This memo reports a search for the biaxial strain in the (0001) plane at which GaInS2 (P-6m2) has a volume per atom of 26.2 Å³, to within 0.1 Å³. All runs use optB88-vdW in CP2K. Runs are available only at 0, +1.5, +3 and +4.5 %.

The first run, at +3 %, gives 25.7 Å³. At this stage the value is too low. Given that stretching a crystal usually gives it more volume, +4.5 % is the setting to try. It returns 26.2 Å³. With 26.2 Å³ at +4.5 %, the target is reached in two runs.